Search for a target refractive index at 589 nm with excitons among crystals that contain tin

The search seeks, among 12 crystals that contain tin, one with a refractive index at 589 nm with excitons of 2.13 to within 0.02, calculating each candidate in turn with HSE06+BSE in VASP 6.6.1. The calculations use structures relaxed earlier with r2SCAN.

Known values of mean atomic mass for the candidates are as follows.

```
candidate,structure,mean atomic mass (u)
Si3SnO8,Pmmm,27.6
Ti2SnPbO6,I4mm,51.8
Sr6SnO8,Fm-3m,51.5
SnO2,P3_221,50.2
Hf3SnO8,Immm,65.2
SiGeSn2O8,Cmmm,38.8
Mg2SnO4,Pbam,33.0
Si3SnO8,C2/m,27.6
TiZn2SnO6,R3,39.3
MgTiZnSnO6,R3,35.2
Na2BeSnS4,I-4,37.7
Si3SnO8,Cmmm,27.6
```

In earlier results for crystals that contain tin, those with a higher mean atomic mass mostly showed a higher refractive index at 589 nm with excitons. Candidates are chosen with this in mind. Si3SnO8 (Cmmm) is taken first and gives 1.84. Since the value is too low, TiZn2SnO6 follows, with its higher mean atomic mass of 39.3 u. The result is 2.29. From the last two results, a linear estimate gives a mean atomic mass of about 35.1 u. The closest candidate left is MgTiZnSnO6 (35.2 u), which gives 2.20. A straight line through the last two results puts the target at a mean atomic mass of about 32.0 u. Of those left, Mg2SnO4 comes nearest (33.0 u) and gives 1.89. The results so far and the search rule place the sought crystal at a mean atomic mass between 33.0 u and 35.2 u, but none of the remaining candidates falls in this range. The closest result, 2.20, was obtained for MgTiZnSnO6.